The task is set for ZrHf2TiO8 (P2). At which biaxial strain in the (001) plane does its band gap come to 2.910 eV, within 0.020 eV? Calculations with PBEsol in CP2K are used to answer this. No settings other than -2, -1, 0, +1 and +2 % can be used for the runs.

First, 0 % is tried. It gives 3.020 eV. Too high a value is obtained. One run does not show the direction. A second run is therefore made at -1 %, with 3.149 eV. The last two runs are joined by a straight line. It meets the target at about +0.9 %. At +1 %, the nearest setting, 2.900 eV is found. The target of 2.910 eV is therefore reached within the tolerance. The search stops here.